YS (rock salt): adjusting the biaxial strain in the (001) plane to match a given volume per atom

The task: find the biaxial strain in the (001) plane at which YS (rock salt) has a volume per atom of 21.27 Å³, give or take 0.06 Å³. Each trial is a rev-vdW-DF2 calculation run in CP2K. Only the settings -1.6, -0.8, 0, +0.8 and +1.6 % are open to us, so we work with these.

The first run, at 0 %, gives 20.84 Å³.

The current value is too low, and stretching a crystal usually gives it more volume. Both together point to +1.6 % as the next setting. Running it gives 21.45 Å³.

Drawing a straight line through the last two points, we expect the target near +1.13 %. We run the closest setting, +0.8 %, and get 21.14 Å³.

The search ends without a match. The target of 21.27 Å³ falls between +0.8 % and +1.6 %, two neighbouring settings, and neither is close enough. The better of them is +0.8 %, at 21.14 Å³. A straight line between their results crosses the target at about +1.14 %.

The runs described above are summarised below, from first to last.

| strain (%) | volume per atom (Å³) |
|---|---|
| 0 | 20.84 |
| 1.6 | 21.45 |
| 0.8 | 21.14 |